### Share of Ti replaced by Ta as a handle on the lattice parameter c of TiB2 (P6/mmm)

In this exercise, the share of Ti replaced by Ta is varied until the lattice parameter c of TiB2 (P6/mmm) lies within 0.01 Å of 3.21 Å. The lattice parameter c is calculated with PET-OMAD-S in UPET 0.3.1. Keep in mind that calculations are possible at 0, 33.3, 66.7 and 100 % only.

A first calculation at 66.7 % yields 3.25 Å. Next, to find out which way to move from a value that is too high, we run at 0 %: 3.18 Å.

The last two runs, joined by a straight line, point to about 29 %. At 33.3 %, the nearest setting available, the result is 3.22 Å. The target of 3.21 Å is now met within the tolerance, and the search is complete.